At which strain along [001] under uniaxial stress does Nb2V2CN3 (Imm2) reach a volume per atom of 9.86 Å³, within 0.02 Å³? We settle this with PBEsol calculations done in VASP 6.6.1. The available settings are -3, -1.5, 0, +1.5 and +3 %, and any answer must come from this list.

Our first calculation was done at 0 %. It gives 9.70 Å³. Our current value was too low. Physics helps here: stretching a crystal usually gives it more volume. That fixes the side of the next setting, +3 %, and the run there gave 9.86 Å³. That meets the target of 9.86 Å³ within the tolerance, which ends the search after two runs.